We sought the biaxial strain in the (0001) plane at which MgZnO2 (R-3m) had a mean nearest-neighbour distance of 2.126 Å, within 0.002 Å, and answered the question with PBEsol in Quantum ESPRESSO 7.5. Calculations could be performed at 0, +1.5, +3 and +4.5 %, and at these settings alone.

The first run, at 0 %, gave 2.111 Å.

The value obtained so far was too low. Since stretching a crystal usually moves its atoms apart, the next run used +1.5 %, which gave 2.127 Å. It fell within the tolerance, so the search stopped at this point.